A crystal with an elastic constant C12 of 113.7 GPa (tolerance 3.0 GPa) is sought among 11 crystals of three elements. Each candidate is calculated in turn, using rev-vdW-DF2 in VASP 6.6.1.

Values of volume per atom for the candidates are known from earlier calculations and are given in the following table.

| candidate | volume per atom (Å³) |
|---|---|
| PtTeO (P3m1) | 16.52 |
| GePbO2 (P4/nmm) | 17.62 |
| HgSnS2 (R3m) | 26.25 |
| LiPd2Sn (Heusler) | 15.66 |
| Cd2TeSe (P4/mmm) | 25.72 |
| GeSnO2 (P4mm) | 16.01 |
| Ge2TeSe (P4/mmm) | 24.73 |
| FeCoTe2 (P-4m2) | 21.33 |
| SnPbCl4 (R-3m) | 30.03 |
| InGeTe3 (P-31m) | 31.92 |
| ZrPbBr6 (P312) | 34.59 |

The selection was guided by earlier results for crystals of three elements, according to which those with a larger volume per atom mostly have a lower elastic constant C12.

First run, GePbO2: elastic constant C12 82.8 GPa. To raise the value, GeSnO2 is calculated (volume per atom 16.01 Å³, smaller): 97.0 GPa. Too low. Next is LiPd2Sn, whose volume per atom is smaller (15.66 Å³). Result: 112.8 GPa. With this result the search ends, since this crystal is the one being looked for.